We used the unnamed code with PBEsol to work out which strain along [11-20] under uniaxial stress gave Mg6ZnO7 (R-3m) a volume per atom of 9.48 Å³, allowing 0.01 Å³ either way. Only the settings -1, 0, +1 and +2 % are admissible for the calculations.

At 0 %, the starting point, the calculation gave 9.41 Å³.

Since stretching a crystal usually gives it more volume, and our value was too low, we went to +1 % next. It came out at 9.46 Å³.

That step went the right way but not far enough, so we went further, to +2 %. It gave 9.52 Å³.

We ran out of settings without a match. The neighbouring settings +1 % and +2 % bracketed 9.48 Å³, yet both results missed the tolerance. Of the two, +1 % came closest, at 9.46 Å³. Drawing a straight line between them put the target at roughly +1.3 %.